To find which of 10 crystals of space group P6/mmm reaches a volume per atom of 24.40 Å³ within 0.50 Å³, the candidates are calculated one by one with PBE in VASP 6.6.1. The following table gives the known mean atomic mass of every candidate.

| candidate | mean atomic mass (u) |
|---|---|
| Be3Te2O | 49.7 |
| TiIn2 | 92.5 |
| BiAs2 | 119.6 |
| Be3Te | 38.7 |
| LiTaBr4 | 84.6 |
| Na3AlO3 | 20.6 |
| TbBe2H2 | 35.8 |
| TaAl2 | 78.3 |
| Bi2Te5 | 150.9 |
| Ta2NbN3 | 82.8 |

For crystals of space group P6/mmm, earlier results indicate that a higher mean atomic mass usually comes with a larger volume per atom. The search uses this as a guide.

A first calculation for Be3Te yields 20.82 Å³. Too low a result points to a higher mean atomic mass, and Be3Te2O, at 49.7 u, is calculated next, yielding 20.08 Å³. With Be3Te2O, the result departs from the target rather than approaching it, so mean atomic mass does not account for everything. The search proceeds. To bring the value up, the next candidate is Ta2NbN3, whose mean atomic mass is higher at 82.8 u. The result is 12.27 Å³. Contrary to expectation, the value for Ta2NbN3 moves away from the target. Clearly mean atomic mass is not the only factor, and the search continues. Since the value is too low, a crystal with a higher mean atomic mass is chosen next. This is Bi2Te5, with 150.9 u, and it gives 35.97 Å³. Linear estimation from the last two results gives a mean atomic mass of about 117.7 u. Of the remaining crystals, BiAs2, at 119.6 u, lies nearest, and it yields 24.14 Å³. Here the tolerance is met, and this crystal is the one that was looked for.